**Finding the share of Sb replaced by As at which AlIn3Sb4 (Pmm2) reaches a set density**

This search looks for the share of Sb replaced by As at which the density of AlIn3Sb4 (Pmm2) equals 4.98 g/cm³ within 0.01 g/cm³. Each run is a MACE-MPA-0 calculation in MACE 0.3.16. Runs are possible at 0, 37.5, 50, 87.5 and 100 %, and at no settings outside this list.

My first run is at 87.5 % and gives 5.02 g/cm³.

Too high so far. I need a second point to see the direction, and the run at 100 % gives 4.98 g/cm³. With that, the target is met and no further runs are needed.